The aim was a mean nearest-neighbour distance of 2.432 Å for NbWS4 (Cm), to within 0.001 Å, by adjusting the strain along [010] under uniaxial stress. The calculations used optB88-vdW in CP2K 2026.2. Runs are possible at -4.5, -3, -1.5 and 0 % and at no other settings.

At 0 %, the calculation gives 2.440 Å. At this point the result is too high. It is known that stretching a crystal usually moves its atoms apart, so the search moves to -1.5 %. This gives 2.438 Å. Since the previous step helped but did not suffice, -4.5 % was tried next and gave 2.432 Å. This meets the target within the tolerance. The search is complete after three runs.